For SiC (wurtzite), the share of C replaced by Ge is sought at which its lattice parameter a comes to 3.0760 Å, within 0.0400 Å, by means of PET-OMat-S calculations performed with UPET 0.3.1. Calculations are available only at 0, 16.7, 50, 83.3 and 100 %, so the answer can be given only in terms of these settings.

The first run, at 83.3 %, gives 3.7944 Å.
This is too high, and a single run does not show in which direction the setting should move, so a second run is made at 50 %, giving 3.4986 Å.
Drawing a straight line through the two most recent runs places the target at roughly 2 %, so the next run is made at the nearest available setting, 0 %, and gives 3.0927 Å.
The result is thus within the tolerance, which concludes the search after three runs.